## Which of the crystals of space group Ama2 has the wanted band gap

Question: which of these 10 crystals of space group Ama2 reaches a band gap of 2.4 eV, within 0.1 eV? I answer it by calculating candidates one by one with PBE in CP2K. I took the crystal structures from earlier relaxations with PBEsol.

The mean atomic mass of each candidate is already known and listed below.

```
candidate  mean atomic mass (u)
Al2PbO4                   46.45
Cu2AuSn                  110.69
Ta3CN2                    97.15
SiGe                      50.36
ZnCdSiTe4                102.33
In2PbO4                   71.55
Ga2PbO4                   58.66
Ni2CuSn                   74.91
NbV2Pt                    97.47
La2YNbO7                  51.97
```

In earlier results for crystals of space group Ama2, the band gap is mostly smaller when the mean atomic mass is higher. This tells me which candidate to try.

1. I begin with Ta3CN2 and get a band gap of 0.0 eV.
2. The result is below the target. Next I try Ga2PbO4, whose mean atomic mass is lower (58.66 u), and obtain 3.5 eV.
3. The straight line through the last two results crosses the target at a mean atomic mass of about 70.76 u. I therefore calculate In2PbO4 (71.55 u), which gives 2.4 eV.

This crystal is the answer, and I need no further candidates.